For MnSb (NiAs type), we vary the biaxial strain in the (0001) plane and calculate the strain normal to the plane with SevenNet-0 in SevenNet 0.13.0 until it meets 0.4 %, within 0.1 %. The search is limited to the settings -2, -1, +1 and +2 %.

We start at -2 % and obtain 0.9 %. The current result is too high, and a crystal that is stretched in a plane usually gets thinner across it. The next run therefore uses +1 % and yields -0.4 %. The last two runs, joined by a straight line, point to roughly -0.8 %. At -1 %, the nearest available setting, the result is 0.4 %. This lies within the tolerance of the target, so the search ends here.